## Matching a target estimated Vickers hardness among crystals of three elements

Question: which of 12 crystals of three elements reaches an estimated Vickers hardness of 17 GPa, within 1 GPa? Candidates are taken one by one and calculated with PBE in VASP 6.6.1.

Earlier calculations give the following values of bulk modulus for the candidates.

<table>
<tr><th>candidate</th><th>structure</th><th>bulk modulus (GPa)</th></tr>
<tr><td>In2SbAs</td><td>P-4m2</td><td>42.0</td></tr>
<tr><td>GaAlN2</td><td>Pmn2_1</td><td>183.0</td></tr>
<tr><td>Ga2AsP</td><td>P3m1</td><td>68.2</td></tr>
<tr><td>GeSiC2</td><td>I-42d</td><td>191.6</td></tr>
<tr><td>GaIn5As6</td><td>Cm</td><td>50.2</td></tr>
<tr><td>Si3GeC4</td><td>P-43m</td><td>202.2</td></tr>
<tr><td>In4AsP3</td><td>P-43m</td><td>56.8</td></tr>
<tr><td>Al4PN3</td><td>P-43m</td><td>148.9</td></tr>
<tr><td>Ga2InAs3</td><td>P6_3mc</td><td>54.6</td></tr>
<tr><td>Ga6P5N</td><td>P31m</td><td>85.5</td></tr>
<tr><td>AlBAs2</td><td>P3m1</td><td>83.9</td></tr>
<tr><td>GaIn3N4</td><td>P-43m</td><td>131.2</td></tr>
</table>

In previous results for crystals of three elements, the estimated Vickers hardness is mostly higher when the bulk modulus is higher. That trend guides which candidate to try. The search begins with In4AsP3, whose estimated Vickers hardness is 4 GPa. The result is too low. We move to a crystal with a higher bulk modulus, Al4PN3 (148.9 GPa), which gives 13 GPa. The linear estimate from the last two results is a bulk modulus of about 189.8 GPa. The closest remaining candidate is GeSiC2 (191.6 GPa). It gives 25 GPa. Too high, so a lower bulk modulus is wanted next. GaAlN2, with 183.0 GPa, gives 17 GPa. So this crystal meets the target 17 GPa, and no further candidates need to be checked.